Which pressure gives CaO (rock salt) the wanted density

Runs with r2SCAN in VASP 6.6.1 determine at which pressure the density of CaO (rock salt) equals 3.43 g/cm³, within 0.01 g/cm³. The search is limited to the settings 0, 3, 6 and 9 GPa.

We start at 0 GPa and obtain 3.35 g/cm³. The current result is too low, and pressure raises the density. The next run therefore uses 6 GPa and yields 3.51 g/cm³. A linear estimate from the last two runs puts the target near 3.0 GPa. We run at 3 GPa, the closest available setting, and obtain 3.43 g/cm³. This value falls within the tolerance, and the search concludes.